Among 11 crystals that contain chlorine, we look for an elastic constant C44 of 8 GPa, within 1 GPa, and run SevenNet-l3i5 in SevenNet 0.13.0 on one candidate at a time.

The table below lists the volume per atom of every candidate from earlier calculations.

```
candidate             volume per atom (Å³)
CsKHCl (P4mm)                         34.1
Cs2RbCl3 (I4/mmm)                     42.5
CsKSn2Cl6 (P4/mmm)                    35.1
KTlCl2 (P-3m1)                        34.0
Na2HCl (R-3m)                         19.4
CsRbTiCl6 (F-43m)                     31.5
Na6Te2ClO8F (Fm-3m)                   17.8
CsRbClF (P4mm)                        35.6
LiCuCl2 (P4/mmm)                      16.8
Na4ZnTe2Cl2 (I4/mmm)                  27.7
Ag2ClF (P4/mmm)                       19.1
```

Earlier results for crystals that contain chlorine show that those with a larger volume per atom mostly have a lower elastic constant C44. This guides the choice of candidates.

CsKSn2Cl6 comes first and gives 4 GPa.

Too low. The next candidate, CsRbTiCl6, has a smaller volume per atom (31.5 Å³) and yields 5 GPa.

A linear estimate from the last two results suggests a volume per atom of about 20.7 Å³. Among those left, Na2HCl is nearest, at 19.4 Å³. Its result is 12 GPa.

From a linear estimate, the target lies at a volume per atom of about 26.3 Å³. Among the candidates left, Na4ZnTe2Cl2 is closest with 27.7 Å³, giving 7 GPa.

This crystal is the one the search looks for, so it ends here.